The aim was to find the biaxial strain in the (0001) plane that brings the density of Zn3Ga2O6 (R3m) to 5.650 g/cm³, within 0.010 g/cm³. The calculations used MACE-MPA-0 in MACE. The calculations are limited to -1, 0, +1 and +2 %.

A first calculation at 0 % yielded 5.617 g/cm³.

So far the result is too low. It is known that stretching a crystal usually lowers its density. The search therefore moves to −1 %. There the value is 5.688 g/cm³.

The search ends without a suitable setting. The neighbouring settings −1 % and 0 % bracket the target of 5.650 g/cm³. Both results lie outside the tolerance. The nearer result is 5.617 g/cm³, obtained at 0 %. Linear interpolation places the target at about −0.5 %.